Among 9 crystals that contain antimony, one with a volume per atom of 29.35 Å³ (tolerance 0.20 Å³) is sought. Each candidate is calculated in turn at the GFN1-xTB level in tblite 0.8.0. Candidates and their known mean atomic masses:

| candidate | structure | mean atomic mass (u) |
|---|---|---|
| In6SbAsP4 | Pm | 84.1 |
| In10SbAsP8 | Pm | 79.6 |
| Ga4SbAsP2 | Cm | 67.2 |
| Ga4SbP3 | P-43m | 61.7 |
| In4SbAsP2 | P1 | 89.7 |
| Al5SbAs2P2 | Imm2 | 46.8 |
| In5SbAs2P2 | I-4m2 | 90.8 |
| Al6GaSbAs6 | Cm | 57.4 |
| In5SbAs4 | I-4m2 | 99.6 |

In earlier results for crystals that contain antimony, mean atomic mass and volume per atom mostly increase together. Candidates are chosen accordingly.

First run: Ga4SbAsP2, with a volume per atom of 24.30 Å³.

The result falls short of the target. The next candidate has a higher mean atomic mass: In5SbAs4 (99.6 u), which gives 29.40 Å³.

With this result the target of 29.35 Å³ is met. This is the crystal sought.